Among 8 point defects in crystals that contain sulfur, the aim is to find one with a maximum gap near the Fermi level of 0.40 eV, within 0.06 eV. The maximum gap near the Fermi level is calculated with PBE+D4 in CP2K 2026.2, one candidate at a time. The distance to the site's neighbours of every candidate is known from earlier calculations. The following table collects these values.

| candidate | crystal structure | defect | mean distance to neighbours (Å) |
|---|---|---|---|
| Cd4TeSe2S | Pmm2 | 25% P | 2.5071 |
| As2S3 | – | Te-doped, sheet, cell of 20 atoms | 2.6603 |
| Sr4Se3S | R-3m | I-doped, cell of 32 atoms | 3.2693 |
| SbSBr | Pnma | Se-doped, cell of 24 atoms | 2.7387 |
| Zn3Cd2SeS4 | R3m | Br-doped, cell of 30 atoms | 2.6943 |
| Cd4SeS3 | P3m1 | 6.25% In | 2.5640 |
| Cd4TeS3 | P-43m | As-doped, cell of 32 atoms | 2.6114 |
| LiGaS2 | R3m | 12.5% Br | 2.6795 |

Earlier results for point defects in crystals that contain sulfur show that a larger distance to the site's neighbours mostly goes with a larger maximum gap near the Fermi level. This trend guides the choice of candidates.

The search starts with Br-doped Zn3Cd2SeS4, which gives 0.50 eV. Since the result is too high, a candidate with a smaller distance to the site's neighbours is chosen. LiGaS2 with 12.5% Br has a distance to the site's neighbours of 2.6795 Å and gives 0.48 eV. The value exceeds the target, so the search moves to a smaller distance to the site's neighbours. The next candidate, Te-doped As2S3, has 2.6603 Å. It yields 1.87 eV. Contrary to the expected trend, Te-doped As2S3 takes the value further from the target. This shows that the distance to the site's neighbours is not the only factor. The search continues. Since the result is too high, a candidate with a smaller distance to the site's neighbours is chosen. Cd4TeSe2S with 25% P has a distance to the site's neighbours of 2.5071 Å and gives 0.43 eV. This crystal meets the target of 0.40 eV within the tolerance. Four runs were needed in total.